The question is this. At what share of Ca replaced by Ba does the lattice parameter a of Ca2ZnN2 (I4/mmm) reach 4.09 Å, within 0.03 Å? We answer it with PBE calculations in the unnamed plane-wave code. Bear in mind that the runs are limited to 0, 25, 50, 75 and 100 %.

At 25 %, the starting point, the value is 3.79 Å. That is too low. A second point is needed to see the trend. At 50 % the value is 3.92 Å. A straight line through the last two runs reaches the target at about 83 %. The nearest setting available is 75 %. It gives 4.09 Å. The target is met, so the search finishes.